Which of the films that contain carbon comes closest to a target work function?

Calculations with PBE in Quantum ESPRESSO, one candidate at a time, are used to find which of 11 films that contain carbon has a work function of 3.87 eV, within 0.05 eV. For each candidate, the mean nearest-neighbour distance is available from earlier calculations, as listed here.

```
candidate      crystal structure                     film  mean nearest-neighbour distance (Å)
HfTiC2(010)                 Pmmn                    4.5 Å                                 2.14
Zr3CN2(010)                 Immm                    9.3 Å                                 2.22
Nb2C(11-20)            CdI2 type                    4.7 Å                                 2.10
LiScBC2(110)                   –   9 Å, Li at the surface                                 1.72
TaNbCN(11-20)                R3m                    7.9 Å                                 2.10
NbC(110)             zinc blende                    3.4 Å                                 2.01
Nb2VCN2(001)              I4/mmm                   20.0 Å                                 2.09
ZrTaC2(110)               P4/mmm                    4.6 Å                                 2.20
Zr3Ta2C5(001)                  –  12 Å, Ta at the surface                                 2.20
NbMoCN(11-20)             P6_3mc                    4.4 Å                                 2.07
Ti3CN2(001)                 Immm                    4.5 Å                                 2.08
```

Since earlier results for films that contain carbon show the work function mostly falling as the mean nearest-neighbour distance rises, we choose candidates with this in mind.

The first candidate is LiScBC2(110), and its work function comes out as 4.74 eV. The result is above the target. The next candidate should have a larger mean nearest-neighbour distance, so we take NbC(110) (2.01 Å) and obtain 4.23 eV. We are above the target, so we move to Nb2VCN2(001), with a larger mean nearest-neighbour distance of 2.09 Å. Its result is 3.04 eV. A straight line through the last two results puts the target at a mean nearest-neighbour distance of about 2.03 Å. Of the remaining crystals, NbMoCN(11-20) comes nearest (2.07 Å), and it gives 3.85 eV. Since this crystal meets the target, the search is finished after four runs.